We look for the pressure at which the lattice parameter a of B6P (R-3m) equals 5.982 Å, allowing a tolerance of 0.002 Å. The answer comes from calculations with WC in SIESTA. For this question, results exist at 0, 1.5, 3 and 4.5 GPa only.

We begin at 0 GPa, where the calculation gives 6.022 Å.

Because pressure usually shortens the lattice parameters, a result that is too high tells us which side to search on. The next run uses 3 GPa and gives 5.995 Å.

From the last two runs, a linear estimate places the target at roughly 4.4 GPa. The next run is at 4.5 GPa, the closest available setting, and yields 5.982 Å.

Since this lies within the tolerance, the search is finished.